# Locating the biaxial strain in the (0001) plane that yields a desired band gap for WS2 (P6_3/mmc)

At which biaxial strain in the (0001) plane does the band gap of WS2 (P6_3/mmc) reach 0.885 eV, within 0.005 eV? We answer this with PBE+D3(BJ) calculations in the unnamed plane-wave code. Runs can be carried out only at -1.5, 0, +1.5 and +3 %, with no intermediate settings.

At +1.5 %, the initial calculation yields 0.870 eV. The value is too low. To learn which way to move, a second run at 0 % is made, giving 0.883 eV. The result is close enough to the target of 0.885 eV, so no further runs are needed.